For Al2SbAs (P-4m2), the pressure is varied until the c-axis lattice thermal conductivity at 300 K is within 0.20 W/(m K) of 31.73 W/(m K). The runs use PBEsol in VASP. The available settings are limited to 1, 2, 3 and 4 GPa.

At 3 GPa, the first calculation gives 29.37 W/(m K). A second run at 2 GPa is needed to establish the direction, since the first value is too low. It gives 30.82 W/(m K). From a straight line through the two latest points, the target lies at about 1.4 GPa. At 1 GPa, the nearest setting, the result is 31.64 W/(m K). With 31.64 W/(m K) at 1 GPa, the target is reached. In total, three runs were needed.